Among 10 crystals that contain hafnium, I searched for the one whose density of states near the Fermi level is 1.13 states/eV per atom, with a tolerance of 0.03 states/eV per atom. I calculated the density of states near the Fermi level for each candidate in turn using r2SCAN in GPAW. From earlier calculations, I already knew the mean nearest-neighbour distance of each candidate. These values are listed here:

```
candidate	mean nearest-neighbour distance (Å)
HfNbRu4Si4 (P4/mmm)	2.475
HfTi2MoSi4 (Pmm2)	2.569
Hf5CN4 (I4/m)	2.260
HfPb (CsCl type)	3.111
HfRh (CsCl type)	2.824
ScHf5 (P-62m)	3.128
HfTlIrRu (F-43m)	2.809
HfW (R-3m)	2.967
HfTiIr6 (Fm-3m)	2.759
HfCd2 (cubic Laves)	2.956
```

I chose the next candidate based on earlier results for crystals that contain hafnium, where a larger mean nearest-neighbour distance usually comes with a higher density of states near the Fermi level.

The search started with HfW, whose density of states near the Fermi level turned out to be 1.28 states/eV per atom. Because the result was too high, I looked for a smaller mean nearest-neighbour distance and chose HfRh at 2.824 Å. I got 0.86 states/eV per atom. A straight line through the last two results puts the target at a mean nearest-neighbour distance of about 2.916 Å. Of the candidates left, HfCd2 (2.956 Å) comes nearest, and it gave 1.11 states/eV per atom. I took this crystal as the answer, having made three runs.